Crystals that contain platinum: looking for a given maximum zone-centre phonon frequency without LO shift

The task is to find which of 13 crystals that contain platinum has a maximum zone-centre phonon frequency without LO shift of 237 cm⁻¹, within 4 cm⁻¹. We calculate the maximum zone-centre phonon frequency without LO shift for one candidate at a time with r2SCAN in the unnamed code. For each candidate, the mean nearest-neighbour distance is known from previous calculations:

| candidate | structure | mean nearest-neighbour distance (Å) |
|---|---|---|
| ZrPtSi | half-Heusler | 2.64 |
| TiAgPt2 | P-6m2 | 2.72 |
| PtRhMo2 | P4mm | 2.69 |
| MnFe2Pt5 | I4/mmm | 2.73 |
| PtIr | P4/mmm | 2.75 |
| PtPb2 | fluorite | 2.93 |
| Cu2PtW | P4/mmm | 2.65 |
| TiPtSi | Pnma | 2.47 |
| LiPt5 | P6/mmm | 2.71 |
| CrPt3 | Cu3Au type | 2.76 |
| CuPt | WC type | 2.65 |
| TiAgPtRu | F-43m | 2.71 |
| PtIrW2 | Pmm2 | 2.74 |

The choice is guided by what earlier results show for crystals that contain platinum: where the mean nearest-neighbour distance is larger, the maximum zone-centre phonon frequency without LO shift is mostly lower.

First we calculate ZrPtSi and get 264 cm⁻¹. To bring the result down, we choose PtRhMo2, whose mean nearest-neighbour distance of 2.69 Å is larger. Its result is 272 cm⁻¹. The result for PtRhMo2 breaks the rule of thumb, a reminder that the mean nearest-neighbour distance is not the only factor. The search continues. We are above the target. The next crystal, MnFe2Pt5, has a larger mean nearest-neighbour distance (2.73 Å) and gives 234 cm⁻¹. With this result, the crystal we were after has been found.